The biaxial strain in the (001) plane that gives ScGa2Mo (Pmm2) a chosen density

Calculations with PBEsol, run in VASP 6.6.1, were used to find the biaxial strain in the (001) plane that brings the density of ScGa2Mo (Pmm2) to 6.94 g/cm³, allowing a deviation of 0.02 g/cm³. For this question the available runs cover -1, 0, +1 and +2 % only.

The search begins at +1 %, where the result is 6.89 g/cm³. So far the result is too low. It is known that stretching a crystal usually lowers its density, so 0 % is the natural next step, and it gives 6.97 g/cm³. The search ends without a setting inside the tolerance. The target of 6.94 g/cm³ lies between the results for 0 % and +1 %, which are neighbours among the available settings, but both miss it. The closest is 0 %, with 6.97 g/cm³. Interpolating linearly between them places the target at roughly +0.4 %.